The mean nearest-neighbour distance of Ge2SiN4 (I-42d) should come to 1.770 Å, within 0.001 Å. I search over the biaxial strain in the (001) plane, with PBEsol in GPAW 26.7.0. Only -3.6, -2.4, -1.2 and 0 % can be computed, so I stay with those.

Starting point 0 %. Result: 1.779 Å. So far the result is too high. I know that stretching a crystal usually moves its atoms apart. That points to −2.4 %, and there I got 1.772 Å.

From a straight line through the last two runs: about −3.1 %. Next run at −3.6 %, the closest I can use. Result: 1.770 Å. That is within the tolerance, so I stop here.